The maximum zone-centre phonon frequency without LO shift of LiInO2 (I4_1/amd) is to be brought to 582 cm⁻¹, within 4 cm⁻¹. The required pressure is found by runs with PBEsol, done in VASP. The runs are limited to 0, 5, 10 and 20 GPa.

The starting point is 0 GPa. There, 544 cm⁻¹ is found.

Too low a value was returned by the first run. That run had been made at an extreme setting. For this reason the remaining candidates all lie on one side, and 5 GPa is taken next. The result is 561 cm⁻¹.

From a linear estimate, the target is expected near 11.2 GPa. So 10 GPa is used, as the closest setting. The result is 581 cm⁻¹.

With this, the tolerance is met after three runs. No further runs are made.